### Candidates among films with (11-20) faces with a prescribed surface energy

We sought, among 10 films with (11-20) faces, one with a surface energy of 0.842 J/m², within 0.030 J/m². The surface energy was calculated for one candidate at a time, using PBEsol in GPAW.

As a starting point, the following table gives the mean nearest-neighbour distance of each candidate from earlier calculations.

| candidate | crystal structure | film | mean nearest-neighbour distance (Å) |
|---|---|---|---|
| Si2GeC(11-20) | P3m1 | 8.7 Å | 2.00 |
| BaSrPI(11-20) | R3m | 4.6 Å | 2.97 |
| BeGeAs2(11-20) | P3m1 | 3.8 Å | 2.23 |
| TlSbPBr(11-20) | R3m | 4.0 Å | 2.69 |
| B2PN(11-20) | R3m | 4.3 Å | 1.61 |
| GeSn2C(11-20) | R3m | 5.8 Å | 2.19 |
| AgInTe2(11-20) | R-3m | 6.3 Å | 2.85 |
| MgZnO2(11-20) | R-3m | 4.5 Å | 2.01 |
| LiAlS2(11-20) | R3m | 7.5 Å | 2.22 |
| AlGa3Sb4(11-20) | P3m1 | 8.6 Å | 2.63 |

Guided by earlier results for films with (11-20) faces, candidates were chosen on the basis that a larger mean nearest-neighbour distance mostly goes with a lower surface energy among them. With AlGa3Sb4(11-20) as the first candidate, the surface energy is 0.505 J/m². Being too low, the value calls for a smaller mean nearest-neighbour distance. For BeGeAs2(11-20), with 2.23 Å, the result is 0.643 J/m². Following the linear estimate of about 1.65 Å for the mean nearest-neighbour distance, the next candidate was B2PN(11-20) (1.61 Å), which yields 1.107 J/m². From the last two results, a straight line meets the target at a mean nearest-neighbour distance of roughly 1.96 Å. Among those left, Si2GeC(11-20) is nearest with 2.00 Å, and its result is 0.834 J/m². With this result within the tolerance, the crystal meets the target of 0.842 J/m², and no further candidates were examined.